Sought: which of 15 crystals of space group Pm that contain antimony has a bulk modulus of 19.31 GPa, within 2.00 GPa. The bulk modulus is calculated with PET-OMat-S in UPET, one candidate at a time.

The candidates and their mean nearest-neighbour distance, taken from earlier calculations:

```
candidate,mean nearest-neighbour distance (Å)
AlGa2InSb4,2.71
CsBaSb4,3.18
Al5Ga3In2Sb10,2.71
Ca3AgAu2Sb2P,2.83
TaSbO5,1.94
AlGa8InSb10,2.70
AlGa5Sb3As2P,2.51
Ga4SbAs2P,2.47
Zr4Sb5P3,2.81
Al2BiSb,2.72
Al6Sb3As2P,2.52
Al3GaInSb5,2.71
Al4Ga2Sb3As3,2.55
GaIn3Sb4,2.79
GaB3Sb2AsP,2.15
```

Earlier results for crystals of space group Pm that contain antimony show that those with a larger mean nearest-neighbour distance mostly have a lower bulk modulus. This was used to guide the choice.

The first candidate is Ca3AgAu2Sb2P, with a bulk modulus of 55.86 GPa. To bring the result down, CsBaSb4 is calculated next, with a larger mean nearest-neighbour distance of 3.18 Å. It gives 18.48 GPa. This crystal matches the target, so the search is stopped. Total: two runs.